### A target electronic permittivity among crystals that contain chlorine

This search looks for a crystal with an electronic permittivity of 3.09, within 0.06, among 12 crystals that contain chlorine. The electronic permittivity is calculated with r2SCAN in the unnamed plane-wave code, one candidate at a time. The table below gives the known band gap of each candidate. The values are taken from earlier calculations.

\begin{tabular}{lr}
\hline
candidate & band gap (eV) \\
\hline
LiCl (rock salt) & 7.29 \\
Mg4ClF7 (Pm) & 5.14 \\
Cs2AgSbCl6 (Fm-3m) & 1.64 \\
Cs2PtCl5F (I4mm) & 2.33 \\
KSn2Cl5 (I4/mcm) & 3.25 \\
Li4ClF3 (Pm-3m) & 8.47 \\
LiAgCl2 (Pmn2\_1) & 2.87 \\
CsCl (CsCl type) & 5.91 \\
Li4Cl3F (Pm-3m) & 6.63 \\
BaCl2 (Pnma) & 5.57 \\
SrCl2 (Pnnm) & 6.06 \\
Li4Br3Cl (Pm-3m) & 6.15 \\
\hline
\end{tabular}

Earlier results cover crystals that contain chlorine. They show that a larger band gap mostly comes with a lower electronic permittivity. The workflow uses this to pick candidates. The search begins with Li4ClF3, which gives an electronic permittivity of 2.23. Since the value is too low, the next crystal needs a smaller band gap. BaCl2 has a band gap of 5.57 eV. Its calculated value is 3.06. This is the crystal the search was looking for. It was found after two runs.